For BaSe (rock salt), the share of Ba replaced by Pb giving a Debye temperature of 179.9 K (within 1.0 K) is determined by a series of PET-OMAD-S runs in UPET 0.3.1. No settings other than 0, 25, 75 and 100 % were considered in the runs.

Starting at 25 %, a value of 193.9 K is obtained.

Too high a value is obtained, so a second run is made at 75 % to establish the direction. The result is 180.5 K.

With 180.5 K at 75 %, the target is reached, and the search is completed after two runs.